### Selecting from crystals that contain cadmium by density

We search 11 crystals that contain cadmium for a density of 5.5 g/cm³, within 0.1 g/cm³, with one PET-OMat-S calculation in UPET 0.3.1 per candidate. The known mean atomic mass of the candidates is as follows:

```
candidate	mean atomic mass (u)
CdSnAsP (Cc)	84
Cd2BiBr (P-6m2)	128
CdPb3Se2S2 (R3m)	120
MgCdSe2 (Amm2)	74
MgCdS2 (R3m)	50
BaSrCd4Si4 (Cm)	79
BeCd2Se3 (Cc)	78
Cd5Te2Se2S (R3m)	101
Zn3CdSe2S2 (Fmm2)	66
ZnCd4Te5 (Imm2)	115
ZnCd3Se2S2 (Fmm2)	78
```

Previous results for crystals that contain cadmium link a higher mean atomic mass mostly to a higher density, and the choice is based on this. For the first candidate, MgCdS2, the density is 3.4 g/cm³. Since the result is too low, we turn to a higher mean atomic mass and take Cd5Te2Se2S (101 u). It gives 5.3 g/cm³. Linearly, the last two results point to a mean atomic mass of about 106 u. Among the remaining candidates, ZnCd4Te5 (115 u) is closest. It gives 5.5 g/cm³. This is the crystal sought, and the search ends.